Among 15 crystals that contain iron, we look for one whose formation energy comes to −2.047 eV/atom, allowing 0.100 eV/atom. The formation energy is obtained with PBE in Quantum ESPRESSO 7.5, candidate by candidate. As a guide, the known mean atomic mass of each candidate is collected in the table that follows.

```
candidate,mean atomic mass (u)
LiNbFeO4 (Imma),31.38
CrFePt2P2 (P-62m),93.32
Sr2Fe2O5 (P4/mmm),40.77
FeNiPdPt (Pmm2),104.01
InFe2Co4Pb (R-3m),83.68
Ca2LaFeO6 (R-3),37.09
Fe2Ni3Pt3 (C2/m),109.13
AlGaFeF9 (P3m1),26.96
FeI3O9 (P6_3),44.66
GaFe6Bi (P-6m2),76.72
Fe2CoRhN (P4/mmm),57.51
MnFePd (Cm),72.40
FeCu3 (P4/mmm),61.62
FeCo2Ni (I4/mmm),58.10
HfTaFe4 (P6_3mc),97.14
```

Previous results for crystals that contain iron indicate that a higher mean atomic mass mostly comes with a higher formation energy. Candidates are chosen with this in mind. The search starts with FeCu3. Its formation energy is 0.077 eV/atom. Since the value exceeds the target, the search moves to AlGaFeF9, whose mean atomic mass of 26.96 u is lower. Its result is −2.820 eV/atom. A linear estimate from the two latest results places the target near a mean atomic mass of 36.21 u. Among the remaining candidates, Ca2LaFeO6 (37.09 u) is closest, and its result is −2.391 eV/atom. The linear estimate from the last two results is a mean atomic mass of about 45.21 u. Closest to this among those left is FeI3O9 at 44.66 u, giving −0.491 eV/atom. Fitting a straight line to the last two results gives about 38.46 u as the mean atomic mass for the target. With 40.77 u, Sr2Fe2O5 is the nearest candidate left, and it comes out at −2.029 eV/atom. That matches the target of −2.047 eV/atom within the tolerance, so this is the crystal that was looked for.